# Tuning the lattice parameter c of TaWAs2Cl2 (P-6m2) by pressure

The aim is to find the pressure at which TaWAs2Cl2 (P-6m2) has a lattice parameter c of 13.23 Å to within 0.03 Å. Each run is a PBE+D3(BJ) calculation in the unnamed plane-wave code. No settings other than 0, 2, 4, 6 and 8 GPa can be run.

A first calculation at 8 GPa returns 13.18 Å.
The value so far is too low. Since pressure usually shortens the lattice parameters, the next run uses 4 GPa, which gives 13.47 Å.
With the target bracketed by the runs at 4 GPa and 8 GPa, the run at 6 GPa gives 13.31 Å.
The search ends without a match. The results at 6 GPa and 8 GPa, which are neighbours among the available settings, bracket 13.23 Å, yet both fall outside the tolerance. 8 GPa comes closest, at 13.18 Å. Linear interpolation puts the target near 7.2 GPa.